### The mean nearest-neighbour distance of crystals of three elements: a search for a given value

Calculations with PET-OMAD-S+D3(BJ) in UPET 0.3.1 are performed on one candidate at a time to find which of 14 crystals of three elements has a mean nearest-neighbour distance of 1.2266 Å, within 0.0500 Å.

The mean atomic mass is already known for each candidate and is listed in the following table.

```
candidate         mean atomic mass (u)
MoTeS (P-3m1)                     85.2
Al4Sb3P (Pmm2)                    63.0
SiPbP2 (R3m)                      74.3
InCuO2 (R-3m)                     52.6
H2SeO3 (P1)                       21.5
CaSeO4 (I4_1/a)                   30.5
AlB7N8 (P-6m2)                    13.4
Si3Ge3N8 (P-6)                    29.6
InAuTe2 (I-42d)                  141.7
SrHfS3 (P4mm)                     72.5
ZnSiS3 (Cc)                       37.9
LiScS2 (R-3m)                     29.0
Al3Ga2Sb5 (Imm2)                  82.9
BaClF (P4/nmm)                    63.9
```

The choice of candidates was guided by earlier results for crystals of three elements, according to which those with a higher mean atomic mass mostly show a larger mean nearest-neighbour distance. Calculation of ZnSiS3 as the first candidate yields 2.1298 Å. The value is too high, and H2SeO3, having a lower mean atomic mass of 21.5 u, is therefore examined. It gives 1.2210 Å. This crystal meets the target within the tolerance and is thus the one being looked for.